Setting the pressure for a target basal-plane lattice thermal conductivity at 300 K in LiAlO2 (R-3m)

For LiAlO2 (R-3m), the goal is a basal-plane lattice thermal conductivity at 300 K of 37.5 W/(m K), with a tolerance of 0.5 W/(m K). The setting to vary is the pressure, and each run is a PET-MAD-S 1.6 calculation in UPET 0.3.1. The available runs cover 0, 1.5, 3 and 4.5 GPa and nothing in between.

The first run, at 0 GPa, gives 31.6 W/(m K).

The search began at one boundary of the settings, where the value proved too low. Moving to the only side left, it tries 3 GPa and finds 37.8 W/(m K).

This lies close enough to the target to end the search.